The shortest interatomic distance of Al (fcc) as a function of shear strain ε_xy

The aim is to find the shear strain ε_xy that brings the shortest interatomic distance of Al (fcc) to 2.761 Å, to within 0.003 Å. Calculations use LDA in the unnamed plane-wave code. Any run has to use one of 0, +0.29, +0.57, +0.86, +1.14, +1.43, +1.71 and +2 %.

First, at +1.14 %: 2.785 Å.

Too high so far. To find the right direction, a second run at +1.43 % is made, giving 2.777 Å.

From a straight line through the two latest results, the target should lie near +2.01 %. The closest setting, +2 %, gives 2.761 Å.

Since this falls within the tolerance, no further run is needed.